# TaNbRu2 (P4/mmm): finding the right biaxial strain in the (001) plane for a target Fermi velocity

At which biaxial strain in the (001) plane does the Fermi velocity of TaNbRu2 (P4/mmm) come to 4.4 ×10⁵ m/s, give or take 0.1 ×10⁵ m/s? We answer this with PBE runs in VASP 6.6.1. The available settings are limited to -3.6, -2.4, -1.2 and 0 %, and the answer must be sought among these.

The first run, at 0 %, gives 3.8 ×10⁵ m/s.
Since the first run already used an extreme setting and its value was too low, the search can only move one way. -2.4 % is next and gives 4.2 ×10⁵ m/s.
The linear estimate says about -3.6 %. We ran the nearest available setting, -3.6 %, and got 4.4 ×10⁵ m/s.
That matches 4.4 ×10⁵ m/s within the tolerance. Search finished.